Setting the volume per atom of RbI (rock salt) through the pressure

For RbI (rock salt), the pressure is sought at which the volume per atom comes to 42.8 Å³ within 0.5 Å³. The runs use r2SCAN in GPAW 26.7.0. Calculations are available only at the following settings: 0, 1.5, 3 and 4.5 GPa.

The first run, at 0 GPa, gives 50.5 Å³. The result is too high, and because pressure lowers the volume per atom, the next setting is 3 GPa. It yields 42.5 Å³. The target of 42.8 Å³ is thus met within the tolerance, and the search stops here. Interpolation between the runs places exactly 42.8 Å³ at about 2.89 GPa.